Matching a required ionisation energy within films that contain cadmium

The search covers 12 films that contain cadmium. Ionisation energy is calculated successively with r2SCAN in the unnamed code until a value within 0.1 eV of 6.5 eV is found. The calculations use structures previously relaxed with PBEsol. For each candidate, the band gap from earlier calculations is listed below.

| candidate | crystal structure | film | band gap (eV) |
|---|---|---|---|
| Zn2CdHgS4(11-20) | P3m1 | 7.9 Å | 2.2 |
| Cd4As2S(11-20) | P3m1 | 4.4 Å | 2.1 |
| CaCdGeP2(11-20) | P6_3mc | 4.0 Å | 0.7 |
| CdSnSb2(11-20) | R3m | 9.3 Å | 0.2 |
| TiCdCu2S4(100) | I-42m | 5.4 Å | 1.5 |
| CdSe(10-10) | wurtzite | 11.2 Å | 1.6 |
| Cd2H2BrClO2(11-20) | P3m1 | 3.7 Å | 3.9 |
| Ca3CdO4(110) | P4/mmm | 7.1 Å | 2.4 |
| MgZn2CdS4(11-20) | P3m1 | 5.9 Å | 3.0 |
| CdTiO3(10-11) | R-3 | 17.3 Å | 3.3 |
| SrCaCd4Sb4(010) | C2/m | 4.7 Å | 1.6 |
| Zn3CdO4(11-20) | P3m1 | 6.6 Å | 1.5 |

For films that contain cadmium, earlier results indicate that the ionisation energy is mostly higher where the band gap is larger. Candidates are selected accordingly. First calculated: CdSe(10-10), with an ionisation energy of 5.9 eV. Since the value is below the target, Zn2CdHgS4(11-20) is chosen for its larger band gap (2.2 eV). Result: 6.2 eV. Linear estimate from the last two results: band gap ≈ 2.8 eV. Nearest remaining candidate: MgZn2CdS4(11-20) (3.0 eV), result 6.3 eV. Too low. Next candidate with a larger band gap: CdTiO3(10-11) (3.3 eV), result 6.4 eV. This crystal is the one that was looked for.